Target: a minimum direct gap of 6.454 eV for LiBr (single layer), within 0.010 eV. To get there, the biaxial strain in its plane is changed and each run is calculated in GPAW 26.7.0 with HSE06@PBE. Geometries come from an earlier relaxation with PBEsol. Runs can be done only at 0, +0.8, +1.6 and +3.2 %.

First run at 0 %: 6.564 eV. First run used the outermost setting, and the value was too high. That leaves settings on one side only. Next: +0.8 %, which gives 6.508 eV. On a linear estimate the target lies at about +1.57 %. The closest setting that can be run is +1.6 %: 6.455 eV. This meets the target of 6.454 eV. Search ends.